Using PBEsol+U in SIESTA, candidates from 8 crystals of space group I4/m that contain oxygen are calculated one after the other until one has a minimum direct gap within 0.050 eV of 2.817 eV. No relaxation was part of these runs. The structures had already been relaxed with PBE. The mean atomic mass of each candidate is already known and is listed below.

| candidate | mean atomic mass (u) |
|---|---|
| HfPbO3 | 87 |
| Sr2HfTiO6 | 50 |
| PbZrO3 | 69 |
| PbTiO3 | 61 |
| Sr2TiPbO6 | 53 |
| Sr2ZrTiO6 | 41 |
| SnPbO3 | 75 |
| Sr2TiSnO6 | 44 |

Earlier results for crystals of space group I4/m that contain oxygen show that those with a higher mean atomic mass mostly have a smaller minimum direct gap. This guides the choice among the candidates.

1. For Sr2TiPbO6, the first candidate, the calculated minimum direct gap is 1.421 eV.
2. With the value too low, Sr2ZrTiO6 comes next for its lower mean atomic mass of 41 u, and it gives 2.843 eV.

Found it. This crystal meets the tolerance after two runs.